I looked for the share of S replaced by Te at which SiS2 (Ibam) has a density of 2.1 g/cm³, allowing 0.1 g/cm³ either way, and used r2SCAN+D4 in VASP 6.6.1 for every run. The settings are limited to 0, 25, 50, 75 and 100 %, so any run has to use one of them.

The first run, at 75 %, gave 3.9 g/cm³.

The value is too high, and one run alone does not show the direction. A second run at 100 % gave 4.5 g/cm³.

The last two runs put the target at about 0 % on a straight line. At 0 %, the nearest available setting, I got 2.1 g/cm³.

Since this lies within the tolerance, no further runs were needed. The search took three runs in total.